Search over strain along [010] under uniaxial stress for a target volume per atom in Ba3Cd2As4 (C2/m)

We have been determining, by calculation with PET-MAD-S 1.6+D3(BJ) in UPET 0.3.1, which strain along [010] under uniaxial stress gives Ba3Cd2As4 (C2/m) a volume per atom of 29.145 Å³ to within 0.020 Å³. The set of settings we were able to run comprises -3.6, -2.4, -1.2 and 0 % and nothing else.

The search opened with a run at 0 %, which gave 29.274 Å³. Since stretching a crystal usually gives it more volume, and the value found so far was too high, the search shifted to −2.4 %, where the result was 29.012 Å³. A linear estimate from the latest two points places the target at roughly −1.2 %, and the run at the nearest setting, −1.2 %, returned 29.142 Å³. Since this is within the tolerance, the search was complete.